Which of the crystals that contain tantalum has the wanted formation energy

PBEsol calculations in VASP are run one candidate at a time to find which of 12 crystals that contain tantalum has a formation energy of -3.25 eV/atom, within 0.03 eV/atom.

Values of the mean nearest-neighbour distance from earlier calculations are collected below for all candidates.

| candidate | structure | mean nearest-neighbour distance (Å) |
|---|---|---|
| Ta2MoCN2 | P-6m2 | 2.19 |
| TaSiGe | F222 | 2.58 |
| Ta2V2Si4As3P | I4mm | 2.53 |
| TaW4 | C2/m | 2.73 |
| HfTa2C3 | I4/mmm | 2.23 |
| Hf4TaC5 | R-3m | 2.27 |
| Ta5MoN6 | P-6m2 | 2.21 |
| Ta2CoNiSi2 | R3m | 2.41 |
| ZrTaSiGe | Pmm2 | 2.65 |
| LuTaO4 | Immm | 2.00 |
| ZrTa2C3 | Immm | 2.23 |
| TaNb2MoC2 | P3m1 | 2.15 |

In earlier results for crystals that contain tantalum, crystals with a larger mean nearest-neighbour distance mostly show a higher formation energy, and the candidates are chosen accordingly. Starting with Ta2CoNiSi2, the formation energy comes out as -0.53 eV/atom. Since the result is too high, LuTaO4 is chosen for its smaller mean nearest-neighbour distance (2.00 Å). It gives -3.24 eV/atom. With the target of -3.25 eV/atom met within the tolerance, this crystal is the one that was looked for.